Tuning the density of GeS2 (I-42d) by biaxial strain in the (001) plane

At what biaxial strain in the (001) plane does GeS2 (I-42d) have a density of 3.00 g/cm³, within 0.01 g/cm³? Calculations with PET-OMat-S in UPET 0.3.1 answer this. Calculations are available only at the following settings: -1.5, 0, +1.5 and +3 %.

The first run, at +1.5 %, gives 2.92 g/cm³. The value so far is too low. Since stretching a crystal usually lowers its density, the next setting is 0 %, on the side this points to. It gives 2.96 g/cm³. The last two runs, joined by a straight line, point to roughly -1.5 %. -1.5 % is the closest setting available and yields 3.00 g/cm³. Here the result is close enough to 3.00 g/cm³ to fall within the tolerance, which ends the search.